The aim is to find which of 11 crystals that contain chlorine has a band gap of 5.7 eV, to within 0.2 eV. The band gap is calculated with HSE06@PBE in GPAW, one candidate at a time. The structures used had previously been relaxed with PBEsol.

The table below gives the known mean atomic mass of each candidate.

```
candidate            mean atomic mass (u)
Cs2SnCl6 (Fm-3m)                    66.36
MgCl2 (P6_3/mmc)                    31.74
KZn2BCl2O3 (R32)                    33.28
Cs2CdSnCl6 (P4/mmm)                 70.96
Hg2P3Cl (C2/c)                      88.26
Na3ClF2 (C2/c)                      23.74
K3ZnCl5 (I4/mcm)                    39.99
BiSeCl (Pnma)                      107.80
Sr2PCl (R-3m)                       60.42
Cs2NaLuCl6 (Fm-3m)                  67.65
Sr4Cl7F (P-43m)                     51.47
```

In earlier results for crystals that contain chlorine, a smaller band gap was mostly found where the mean atomic mass was higher. This relation, limited to crystals that contain chlorine, is used to select candidates.

1. The search starts with Hg2P3Cl, which gives 1.7 eV.
2. That falls short, so the next candidate is K3ZnCl5, with a lower mean atomic mass of 39.99 u. The calculation gives 5.7 eV.

This is the crystal sought, as its value is close enough to 5.7 eV.